We want to find, among 8 crystals of the NiAs type that contain selenium, one whose density of states near the Fermi level is 1.0 states/eV per atom to within 0.1 states/eV per atom. Each candidate is calculated in turn with PBE in GPAW 26.7.0. Earlier calculations give the mean nearest-neighbour distance for every candidate, as listed in the following table.

```
candidate  mean nearest-neighbour distance (Å)
CoSe                                     2.457
TlSe                                     3.049
NiSe                                     2.504
CdSe                                     2.878
FeSe                                     2.533
CuSe                                     2.603
VSe                                      2.613
TiSe                                     2.607
```

Earlier results help here. Among crystals of the NiAs type that contain selenium, those whose mean nearest-neighbour distance is larger mostly have a density of states near the Fermi level that is lower, and this guides the choice.

The search opens with TlSe, whose density of states near the Fermi level is 0.4 states/eV per atom. Since the result is too low, we move to TiSe, whose mean nearest-neighbour distance of 2.607 Å is smaller. Its result is 0.6 states/eV per atom. The value lies below the target, so the next candidate should have a smaller mean nearest-neighbour distance. We choose CoSe (2.457 Å) and obtain 1.0 states/eV per atom. This is the crystal we wanted, and the search ended after three runs.